Which of the films that contain magnesium has the wanted ionisation energy

This search runs through 11 films that contain magnesium, one calculation at a time, until one has an ionisation energy of 6.382 eV, within 0.100 eV. All calculations use PW91 in SIESTA.

Here is the band gap for each candidate, as found in earlier calculations.

| candidate | crystal structure | film | band gap (eV) |
|---|---|---|---|
| Mg2ZnO3(001) | Immm | 4.5 Å | 0.37 |
| MgSe(11-20) | wurtzite | 4.2 Å | 3.21 |
| MgO(001) | rock salt | 4.2 Å | 3.60 |
| MgZnTe2(100) | Pmn2_1 | 8.9 Å | 2.44 |
| Mg2TeS(11-20) | – | 9 Å, S at the surface | 2.75 |
| MgZnO2(11-20) | R-3m | 4.5 Å | 0.20 |
| Mg2Zn2TeSe3(11-20) | – | 8 Å, Te at the surface | 2.20 |
| MgZnSe2(11-20) | – | 8 Å, Se at the surface | 2.32 |
| MgTe(11-20) | – | 9 Å, Te at the surface | 2.75 |
| CaMg2Bi2(0001) | P-3m1 | 22.8 Å | 0.49 |
| Mg2TeSe(11-20) | – | 9 Å, Se at the surface | 2.71 |

For films that contain magnesium, earlier results suggest a useful rule: where the band gap is larger, the ionisation energy is mostly higher too. This helps decide which candidate to try. We start with MgTe(11-20). Its ionisation energy is 5.861 eV. This is too low, so the next candidate should have a larger band gap: MgSe(11-20), with 3.21 eV. It gives 6.399 eV. That result lies within the tolerance, which makes this crystal the one being sought. The search ends after two runs.